# Crystals of space group I4_1/amd that contain oxygen: search by volume per atom

The task is to find, among 9 crystals of space group I4_1/amd that contain oxygen, one with a volume per atom within 0.300 Å³ of 11.641 Å³. Each candidate requires a separate LAK calculation in VASP. The mean atomic mass of each candidate is already known and is listed below.

| candidate | mean atomic mass (u) |
|---|---|
| SiO2 | 20.03 |
| SbO2 | 51.25 |
| LiAlO2 | 16.48 |
| NbBiO4 | 60.98 |
| TiO2 | 26.62 |
| BiVO4 | 53.99 |
| HfSiO4 | 45.10 |
| HfSnO4 | 60.20 |
| CaZnO2 | 34.36 |

For crystals of space group I4_1/amd that contain oxygen, earlier results indicate that the volume per atom is mostly larger where the mean atomic mass is higher. The search uses this as a guide.

The first candidate is BiVO4, with a volume per atom of 14.714 Å³. The result exceeds the target. The next candidate has a lower mean atomic mass: CaZnO2 (34.36 u), giving 12.248 Å³. A straight line through the last two results puts the target at a mean atomic mass of about 29.53 u. Of the crystals left, TiO2 comes nearest, with 26.62 u, and gives 11.736 Å³. With this result the crystal matches the target of 11.641 Å³ within the tolerance, and the search stops.